The target is a band gap of 0.94 eV for AlGa2InS6 (R3), within 0.01 eV. We calculate with LDA in VASP to locate the strain along [11-20] under uniaxial stress that gives it. Runs are available at -1.5, 0, +1.5 and +3 % and at no other setting.

We start at 0 % and obtain 0.98 eV. Since the value exceeds the target and one run gives no direction, we add a run at −1.5 %. It returns 0.99 eV. The value moves away from the target, so the next run lies on the other side, at +1.5 %, and yields 0.93 eV. With this the search reaches 0.94 eV within the tolerance and stops. From an interpolation between the runs, we estimate that +1.20 % gives exactly 0.94 eV.